### Finding the pressure at which Ba2LaTaO6 (C2/m) reaches a target volume per atom

We want the pressure at which Ba2LaTaO6 (C2/m) has a volume per atom of 15.27 Å³, give or take 0.09 Å³. To find it we run HSE06 calculations with the unnamed code. What we have to work with is a fixed set of settings, namely 0, 2.5, 5 and 10 GPa.

Our opening run at 5 GPa yields 15.53 Å³.

What we have so far is too high. Physics helps here: pressure lowers the volume per atom. Following that, the next setting is 10 GPa, and it gives 15.06 Å³. Neither neighbouring setting does the job. The result for 5 GPa and the one for 10 GPa bracket the target of 15.27 Å³, but both are outside the tolerance, so the search stops without a match. The nearer one is 10 GPa, at 15.06 Å³, and interpolating linearly between them puts the target at about 7.8 GPa.